How to find the strain along [0001] under uniaxial stress that gives Sb2TeSe2 (R-3m) a wanted band gap

At which strain along [0001] under uniaxial stress does the band gap of Sb2TeSe2 (R-3m) reach 0.76 eV, within 0.01 eV? We answer this with calculations using TASK in VASP 6.6.1. Before these calculations, the crystal structures had been relaxed with a different method, HSE06+D3. Runs are available at -2, -1, 0, +1 and +2 % and at no other settings.

Our starting point is +2 %, which gives 1.01 eV. The value from the first run, made at the end of the range, is too high. The remaining settings all lie on one side, so +1 % comes next. It yields 0.95 eV. Drawing a straight line through the last two results, we expect the target near −2.2 %. We run at −2 %, the closest setting we can use, and get 0.76 eV. This is within the tolerance of the target, so the search ends here after three runs.